### The Young's modulus of crystals of space group P-62m and selection of a candidate with the target value

A crystal with a Young's modulus of 132 GPa, within 8 GPa, was searched for among 9 crystals of space group P-62m. To this end, the Young's modulus was computed with UPET, using PET-OMat-S, for one candidate at a time.

The following table lists the candidates together with their volume per atom, taken from earlier calculations.

```
candidate  volume per atom (Å³)
RuMoSi                   14.149
Li6CoAs2                 14.764
VPdSi                    14.312
ZrHfSn                   22.785
YGaPt                    19.872
Lu3Sc5S                  24.075
FeMoGe                   13.683
NbMoSi                   15.592
CuPd2Rh3                 14.217
```

The choice of the next candidate was based on earlier results for crystals of space group P-62m, according to which a larger volume per atom is mostly accompanied by a lower Young's modulus.

A value of 182 GPa was obtained for the first candidate, VPdSi. The result lay above the target. Accordingly, a candidate with a larger volume per atom was selected, namely NbMoSi (15.592 Å³), which gave 285 GPa. Contrary to expectation, the value obtained for NbMoSi lies further from the target, showing that the volume per atom alone does not govern the outcome. The search was continued. As the value was too high, Lu3Sc5S was taken next because of its larger volume per atom of 24.075 Å³. A value of 73 GPa was obtained. According to a linear estimate, the target corresponded to a volume per atom of about 21.714 Å³. The next candidate was ZrHfSn (22.785 Å³), which gave 131 GPa. With this value, the crystal sought was found, and no further candidates were examined.